The question is at which pressure the Poisson's ratio of SrO (rock salt) equals 0.279, to within 0.003. It is answered by PBEsol calculations carried out in Quantum ESPRESSO. Runs are available only at the following settings: 0, 3, 6, 9 and 12 GPa.

Run 1, at 0 GPa: 0.238.

The first run used a setting at one end of the available range and gave a value below the target. Only settings on one side remain. The next run uses 6 GPa and gives 0.267.

The last two results, joined by a straight line, put the target near 8.5 GPa. The run is made at 9 GPa, the closest available setting, and gives 0.279.

This meets the target within the tolerance, which concludes the search.